The question here is at which biaxial strain in the plane normal to [001] the volume per atom of GaS (P6_3/mmc) reaches 19.71 Å³, within 0.08 Å³. It is answered with PBEsol calculations in the unnamed plane-wave code. For this question the available runs cover -2.89, -2.05, 0 and +2.31 % only.

The search begins at 0 %, where the result is 20.34 Å³.

The value so far is too high, and since stretching a crystal usually gives it more volume, the next setting to try is -2.05 %, which gives 19.71 Å³.

This meets the target of 19.71 Å³ within the tolerance, and the search is complete.